## SiC (P6_3mc): setting the density by changing the biaxial strain in the (0001) plane

For SiC (P6_3mc), the biaxial strain in the (0001) plane is changed until the density is 3.223 g/cm³, within 0.010 g/cm³. All runs are done with non-SCC DFTB in DFTB+. Only the values -2.4, -1.2, 0, +1.2 and +2.4 % can be sampled in the calculations.

We start at 0 %. The result is 3.157 g/cm³. The value is too low at this point. We moved to -2.4 %, since stretching a crystal usually lowers its density. The new value is 3.294 g/cm³. A linear estimate from the last two runs puts the target near -1.2 %. The closest setting is -1.2 %. It gives 3.225 g/cm³. At -1.2 %, the value is 3.225 g/cm³. This meets the target of 3.223 g/cm³. The search took three runs.